# Setting the band gap of CdF2 (fluorite) through the share of Cd replaced by Ba

Which share of Cd replaced by Ba gives CdF2 (fluorite) a band gap of 6.7 eV, within 0.2 eV? Runs with PBEsol in FLEUR settle the question. Calculations are available only at the following settings: 0, 25, 50, 75 and 100 %.

A first run is made at 75 %. It gives 4.6 eV. A second run is needed to find the direction, since the value is too low. At 100 % it gives 6.8 eV. The value falls inside the tolerance around the target, 6.7 eV, and the search ends. Exactly 6.7 eV would follow at about 98.9 %, by interpolation between the runs.